Among 14 crystals of space group I4/mmm that contain oxygen, I searched for one whose Young's modulus equals 112.53 GPa to within 10.00 GPa, using PBEsol calculations in the unnamed plane-wave code, one candidate at a time.

The table below gives the mean nearest-neighbour distance of every candidate, taken from earlier calculations.

```
candidate      mean nearest-neighbour distance (Å)
Ba4ZrHf2TiO12                                 2.20
Ba3Bi2O6                                      2.31
Bi2SeO2                                       2.50
Ca4P2O                                        2.50
CsRbK2Nb4O12                                  2.18
CsAuO                                         2.34
Ba2Fe2Se2Cl2O                                 2.64
Ba2Fe2H2Se2O                                  2.43
Sc2SeO2                                       2.27
Ba3In2O6                                      2.24
CrRe2MoO12                                    1.83
Zr2N2O                                        2.03
Pb4Bi2O                                       2.74
KCuO                                          2.10
```

To choose among the candidates, I relied on earlier results for crystals of space group I4/mmm that contain oxygen: in these, the Young's modulus is mostly lower where the mean nearest-neighbour distance is larger.

Starting with Ba2Fe2H2Se2O, I obtain 81.18 GPa. Since the result falls short of the target, the next candidate has a smaller mean nearest-neighbour distance. I took CsAuO (2.34 Å) and obtained 26.33 GPa. Contrary to expectation, CsAuO ends up further from the target, a reminder that the mean nearest-neighbour distance is not all that counts. I continued from this point. To raise the result, I turned to KCuO, which has a smaller mean nearest-neighbour distance of 2.10 Å. Its result is 39.23 GPa. The value is below the target. Moving to a smaller mean nearest-neighbour distance, I calculated CrRe2MoO12, whose mean nearest-neighbour distance is 1.83 Å, and found 299.27 GPa. From a linear estimate based on the last two results, the target corresponds to a mean nearest-neighbour distance near 2.02 Å. The closest remaining candidate is Zr2N2O, with 2.03 Å. Its result is 107.52 GPa. The search therefore ends here, with this crystal as the one sought.